The search covers 9 crystals that contain silicon, looking for a band gap of 1.9 eV give or take 0.1 eV. Each candidate is calculated in turn, with vdW-DF-C09 in SIESTA.

Below are the candidates and their already known mean atomic mass.

| candidate | structure | mean atomic mass (u) |
|---|---|---|
| MgSc2SiO6 | P-6m2 | 23.8 |
| BaNa2SiTe4 | I-42m | 90.2 |
| MoSi2 | I4/mmm | 50.7 |
| PdSi2 | fluorite | 54.2 |
| SiSn2Pb | Cm | 118.2 |
| PtIr2RuSi4 | Pm | 99.1 |
| Si3N4 | Fd-3m | 20.0 |
| Sr2SiO4 | I4/mmm | 38.2 |
| Si3Ge5 | R3m | 55.9 |

For crystals that contain silicon, earlier results link a higher mean atomic mass with a smaller band gap in most cases. That trend steers the choice of candidate. Starting with Si3Ge5, the result is 0.4 eV. Below the target, so the search moves to a lower mean atomic mass. MgSc2SiO6, with 23.8 u, gives 1.9 eV. This is the crystal in question, and the search ends.